Among 10 crystals of space group Immm, a crystal is sought whose density is 8.9 g/cm³ ± 0.2 g/cm³. Candidates are calculated one by one with MACE-MPA-0 in MACE 0.3.16.

For every candidate the mean atomic mass is available in advance:

<table>
<tr><th>candidate</th><th>mean atomic mass (u)</th></tr>
<tr><td>Zr2HfO6</td><td>51</td></tr>
<tr><td>ZrNbGe2S8</td><td>49</td></tr>
<tr><td>InBi</td><td>162</td></tr>
<tr><td>Ni3CuSn2</td><td>80</td></tr>
<tr><td>Ce2ZrO6</td><td>52</td></tr>
<tr><td>Li2PdO2</td><td>30</td></tr>
<tr><td>Hf2SnO6</td><td>64</td></tr>
<tr><td>Lu2AlSi2</td><td>87</td></tr>
<tr><td>Ti2TaNbO8</td><td>41</td></tr>
<tr><td>Sr3Ni2O5</td><td>46</td></tr>
</table>

For crystals of space group Immm, earlier results indicate that the density is mostly higher where the mean atomic mass is higher. The search uses this as a guide. The first candidate is Ti2TaNbO8, with a density of 6.0 g/cm³. Since the value lies below the target, Lu2AlSi2 is chosen for its higher mean atomic mass of 87 u. It yields 7.5 g/cm³. The value is below the target, which calls for a higher mean atomic mass. InBi, at 162 u, gives 8.8 g/cm³. This is the crystal sought. The search is complete after three runs.